Here we search 16 crystals that contain nickel for a density of states near the Fermi level of 0.44 states/eV per atom, allowing 0.03 states/eV per atom either way. Every calculation is a PBE run in GPAW, made for one candidate before moving on. Earlier calculations have provided the mean nearest-neighbour distance for every candidate. These are collected in the following table.

```
candidate,structure,mean nearest-neighbour distance (Å)
YAlNi,P-62m,2.696
Ni2SiGe,P2_1,2.376
InNiCu,P3m1,2.555
Co3Ni2Pd5,P3m1,2.560
Al3Ni2Cu3,P-6m2,2.401
MnNi2Mo,P4/mmm,2.571
MnAlNiSn,F-43m,2.730
MnFe2CoNi2,P2/m,2.463
NiAg2Sn,Pm,2.668
Ni3PtSi2Ge2,P4mm,2.385
NbNiSi,P4_2/mmc,2.485
NiCuRh,P3m1,2.546
LaNiBN,P4/nmm,1.899
CoNiSi2As2,R3m,2.388
Al2NiRu,Pmn2_1,2.502
HfNiPb5,P4/mmm,3.006
```

In earlier results for crystals that contain nickel, those with a larger mean nearest-neighbour distance have mostly had a higher density of states near the Fermi level, so we choose candidates with this in mind.

For the first candidate, NiCuRh, we obtain a density of states near the Fermi level of 1.13 states/eV per atom.

Since the value is too high, we choose LaNiBN, with a smaller mean nearest-neighbour distance of 1.899 Å, and obtain 0.45 states/eV per atom.

This is the crystal we were looking for, so the search ends here.